## The pressure at which Al2AgSn2Sb (P-6m2) reaches a target density

This section looks at the density of Al2AgSn2Sb (P-6m2). We look for the pressure where it equals 6.35 g/cm³, within 0.03 g/cm³. All runs use PBE+D3 in CP2K 2026.2. The runs are limited to 0, 1.5, 3 and 6 GPa.

We start at 6 GPa. The result is 6.92 g/cm³. It is known that pressure raises the density. The current value is too high, so the next setting was 1.5 GPa. This run gave 6.52 g/cm³. We draw a straight line through the last two results. It meets the target at about -0.4 GPa. So we run at 0 GPa, the closest available setting, and get 6.36 g/cm³. This is within the tolerance of the target, so the search ends.